The goal is to find the pressure that brings the volume per atom of Au2Bi (cubic Laves) to 20.766 Å³, with a tolerance of 0.020 Å³. Each run is a PET-OMAD-S calculation in UPET 0.3.1. The available runs cover 0, 0.5, 1 and 1.5 GPa, and no other settings.

The calculation at 0 GPa comes out at 20.818 Å³. The current value is too high. We know that pressure lowers the volume per atom. That points to 0.5 GPa as the next setting, and it gives 20.731 Å³. The search ends without a match. The target of 20.766 Å³ lies between the results for 0 GPa and 0.5 GPa, which are neighbours among the available settings, and both miss the tolerance. Of the two, 0.5 GPa comes closest with 20.731 Å³. Drawing a straight line between them puts the target at about 0.30 GPa.